# Search for the strain along [100] under uniaxial stress that sets the volume per atom of TiNb4CN4 (C2/m)

We determine, with r2SCAN calculations in VASP, the strain along [100] under uniaxial stress that brings the volume per atom of TiNb4CN4 (C2/m) to 10.67 Å³ within 0.01 Å³. Calculations are available only at 0, +1, +2 and +3 %.

We start at 0 %, which gives 10.63 Å³. Given that stretching a crystal usually gives it more volume and that the present value is too low, the next run uses +2 %. Its result is 10.71 Å³. A straight line through the two latest runs meets the target at roughly +1.0 %. The next run is therefore at +1 %, the nearest available setting, giving 10.67 Å³. The target value 10.67 Å³ is reached within the tolerance, which ends the search.